In this example we search 10 films that contain tin for one with a surface energy of 1.31 J/m², within 0.05 J/m². Each candidate's surface energy is calculated in turn with MACE-MPA-0 in MACE 0.3.16. The table below lists the mean nearest-neighbour distance of each candidate, taken from earlier calculations.

| candidate | crystal structure | film | mean nearest-neighbour distance (Å) |
|---|---|---|---|
| SnPb2Se3(100) | I4/mmm | 4.3 Å | 2.8334 |
| Ni3Sn2(100) | Pnma | 7.1 Å | 2.5425 |
| Cs2SnI6(111) | Fm-3m | 13.9 Å | 3.1989 |
| GeSn2C(11-20) | R3m | 7.8 Å | 2.2945 |
| ZnSnTeC(11-20) | R3m | 7.6 Å | 2.2031 |
| SnS(110) | Pnma | 7.6 Å | 2.5576 |
| CuAu5Sn6(10-10) | P-3m1 | 3.8 Å | 2.7561 |
| CdSnP2(11-20) | R3m | 6.2 Å | 2.5400 |
| Sn3N4(0001) | P6_3/m | 8.6 Å | 2.0317 |
| Ba2Sn(010) | Pnma | 8.5 Å | 3.4388 |

We can use earlier results for films that contain tin here: those with a larger mean nearest-neighbour distance mostly have a lower surface energy, so this guides the choice.

The search starts with ZnSnTeC(11-20), for which we obtain 0.28 J/m².

Since the value is too low, we look for a smaller mean nearest-neighbour distance. Sn3N4(0001) has 2.0317 Å, and its result is 1.29 J/m².

This lies within the tolerance, so we have found our crystal after two runs.